My aim was to find the strain along [001] under uniaxial stress for which the density of BaTe (rock salt) comes to 4.902 g/cm³ with an accuracy of 0.009 g/cm³. I did this with r2SCAN in VASP. I could only run the calculations at -2.4, -1.2, 0, +1.2 and +2.4 %.

The first calculation was at 0 %, and the result was 4.944 g/cm³.

Because stretching a crystal usually lowers its density, and my value was too high, I tried +1.2 % next and obtained 4.898 g/cm³.

That is close enough to the target of 4.902 g/cm³, and the search ended after two runs.

Between the runs, the value should pass exactly 4.902 g/cm³ at about +1.10 %, according to an interpolation.